**InF3 (ReO3 type): setting the minimum direct gap by adjusting the biaxial strain in the (001) plane**

The aim was a minimum direct gap of 5.717 eV for InF3 (ReO3 type), within 0.020 eV, by adjusting the biaxial strain in the (001) plane. All runs were r2SCAN calculations in GPAW 26.7.0. The set-up only allows runs at -3.6, -2.4, -1.2 and 0 %, so I can't check any intermediate values.

The first run, at −1.2 %, gave 5.570 eV. Since the result is below the target and one run says nothing about the direction, I ran a second calculation at −3.6 %, which came to 5.780 eV. A straight line through the last two runs reaches the target at about −2.9 %. The nearest available setting is −2.4 %, which gave 5.675 eV. So the search ends without a match. The target, 5.717 eV, falls between the results for the neighbouring settings −3.6 % and −2.4 %, and neither is within the tolerance. The closest result is 5.675 eV, for −2.4 %. On a straight line between the two, the target would be met at about −2.9 %.